# Search among crystals of space group P3m1 that contain sulfur for a target elastic constant C33

Sought: one of 12 crystals of space group P3m1 that contain sulfur with an elastic constant C33 of 132.1 GPa, within 2.0 GPa. Candidates are calculated one at a time with MACE-MPA-0 in MACE. Earlier calculations give the volume per atom for each candidate, as follows.

| candidate | volume per atom (Å³) |
|---|---|
| CdHgSeS | 28.64 |
| Zn3TeSeS | 24.48 |
| BeHg2SeS2 | 23.27 |
| ZnSiCS | 14.54 |
| Mg2Zn3CdS6 | 22.18 |
| Mg2Zn2SeS3 | 22.70 |
| MgCd3Se2S2 | 27.50 |
| Mg3HgSeS3 | 25.22 |
| NaLiS2 | 19.86 |
| Zn2Cd4Se5S | 27.33 |
| MgHg3S2O2 | 20.78 |
| Zn4TeSe2S | 24.27 |

Within crystals of space group P3m1 that contain sulfur, earlier results show volume per atom and elastic constant C33 mostly moving in opposite directions, a larger volume per atom with a lower elastic constant C33. This guides the search.

The first candidate is MgCd3Se2S2, with an elastic constant C33 of 77.7 GPa.

The result lies below the target, so BeHg2SeS2 is tried next, as its volume per atom is smaller (23.27 Å³). It gives 132.0 GPa.

That is close enough to the target, and this crystal is the one looked for.